The target here is a lattice parameter a of 8.44 Å for WPb3O6 (Fm-3m), accepted within 0.01 Å. Runs at different values of the pressure are calculated with LDA in SIESTA 5.4.2 until one meets it. Runs are available only at the following settings: 0, 1.5, 3 and 6 GPa.

The first run, at 6 GPa, gives 8.38 Å.
So far the value is too low. It is known that pressure usually shortens the lattice parameters, and this points to 3 GPa as the next setting. The run there returns 8.44 Å.
This value matches 8.44 Å within the tolerance, which ends the search.